Searching crystals of space group Cm for a target minimum direct gap

The task is to find which of 9 crystals of space group Cm has a minimum direct gap of 0.62 eV, within 0.10 eV. We calculate the minimum direct gap for one candidate at a time with LDA in VASP. We start from the formation energy of each candidate, which earlier calculations provide. The table shows the values.

| candidate | formation energy (eV/atom) |
|---|---|
| La3LuO6 | -3.794 |
| Cd3PbSe4 | -0.447 |
| AlIn3As4 | -0.250 |
| GaAl3As4 | -0.421 |
| Sc2GeSnO7 | -2.825 |
| Cs2Pb2Br3Cl3 | -1.576 |
| AlIn3P4 | -0.297 |
| AlIn3N4 | -0.525 |
| ZrSiC2 | -0.103 |

The choice is guided by what earlier results show for crystals of space group Cm: where the formation energy is higher, the minimum direct gap is mostly smaller.

First we calculate Cd3PbSe4 and get 1.36 eV.

That is too high, so we move to a crystal with a higher formation energy: ZrSiC2, at -0.103 eV/atom. It gives 0.59 eV.

That matches the target within the tolerance, and the search ends with this crystal.